Target: lattice parameter a of SnS (Cmc2_1) at 4.160 Å ± 0.010 Å. Variable: share of S replaced by Se. Method r2SCAN+rVV10, program VASP 6.6.1. Runs are available only at 0, 25, 62.5, 87.5 and 100 %.

The first calculation, at 25 %, gives 4.036 Å. Too low. One run does not show the direction, so a second run at 0 %: 3.982 Å. Estimate by straight line: 82 %. Next run at 87.5 %: 4.167 Å. 87.5 % gives 4.167 Å, which meets the target of 4.160 Å. Three runs in total.